### Tuning the Fermi velocity of CuSn (NiAs type) by strain along [0001] under uniaxial stress

To pin down the strain along [0001] under uniaxial stress at which CuSn (NiAs type) had a Fermi velocity of 11.766 ×10⁵ m/s, within 0.010 ×10⁵ m/s, a series of LDA runs was made in SIESTA 5.4.2. Only a fixed set of settings was available for the simulations: -0.5, 0, +0.5 and +1 %.

The initial run was made at 0 % and gave 11.706 ×10⁵ m/s.

The value was below the target, but one run gave no direction, so the next was made at +0.5 %, giving 11.643 ×10⁵ m/s.

The last two runs, joined by a straight line, pointed to roughly −0.48 %. At −0.5 %, the closest setting on offer, the result was 11.763 ×10⁵ m/s.

That was close enough to 11.766 ×10⁵ m/s, and the search ended after three runs.